**Biaxial strain in the (001) plane required for a given density of Al3CoNi2 (P4/mmm)**

The task is to determine the biaxial strain in the (001) plane at which the density of Al3CoNi2 (P4/mmm) reaches 6.25 g/cm³, within 0.01 g/cm³. This is addressed by calculations with EAM in LAMMPS. Calculations are available only at the following settings: -1, 0, +1 and +2 %.

An initial run is made at +2 % and gives 6.09 g/cm³. With the result too low, the next setting is chosen on the side indicated by physics: stretching a crystal usually lowers its density. The run at +1 % returns 6.14 g/cm³. From a straight line through the previous two points, the target should be reached at roughly -1.2 %. The next run, at -1 %, gives 6.25 g/cm³. This meets the tolerance, and the search is complete after three runs.